Calculations with PBE in CP2K were used to find the biaxial strain in the (001) plane at which the in-plane stress of TiTaVC3 (I4mm) came to -12.77 GPa, to within 1.00 GPa. Runs were available for -1.6, -0.8, +0.8 and +1.6 %, and only for these.

A first run was made at +1.6 %. It gave 10.10 GPa. The result up to this point was too high, and more stretching needs more tensile stress. The search accordingly moved to +0.8 %, where the value was 5.30 GPa. From the last two runs, a linear estimate placed the target near -2.21 %. Since -1.6 % was the closest available setting, it was used, giving -12.26 GPa. The search ended here, since the result was within the tolerance.